Choice of a crystal among crystals that contain aluminium by phonon-limited resistivity at 300 K

A phonon-limited resistivity at 300 K of 15.90 μΩ cm, within 3.00 μΩ cm, is the target for a search among 9 crystals that contain aluminium. The calculations use r2SCAN in the unnamed code, one candidate after another. The following table lists the Drude plasma energy for every candidate, taken from earlier calculations.

| candidate | structure | Drude plasma energy (eV) |
|---|---|---|
| TiAl | WC type | 4.795 |
| TiAl3Ni2 | P4/mmm | 4.490 |
| Al3NiCuPt | P4mm | 6.328 |
| Al3Cu | I4/mmm | 10.593 |
| Ti3AlCu2 | P4/mmm | 4.276 |
| BaAlGa | P-6m2 | 2.853 |
| AlCuPt2 | P4/mmm | 4.355 |
| TiTaAl2 | I4/mmm | 4.985 |
| BaAlSi | P-6m2 | 3.381 |

Earlier results for crystals that contain aluminium show that those with a higher Drude plasma energy mostly have a lower phonon-limited resistivity at 300 K. This guides the choice among the candidates.

1. For the first candidate, BaAlGa, the phonon-limited resistivity at 300 K comes out as 74.98 μΩ cm.
2. This is too high, so the next candidate has a higher Drude plasma energy: Al3NiCuPt, at 6.328 eV. It gives 12.06 μΩ cm.
3. The value is too low. With a lower Drude plasma energy of 4.795 eV, TiAl is next and gives 44.57 μΩ cm.
4. The value is too high. With a higher Drude plasma energy of 4.985 eV, TiTaAl2 is next and gives 16.39 μΩ cm.

This is the crystal that was looked for, and the search stops here.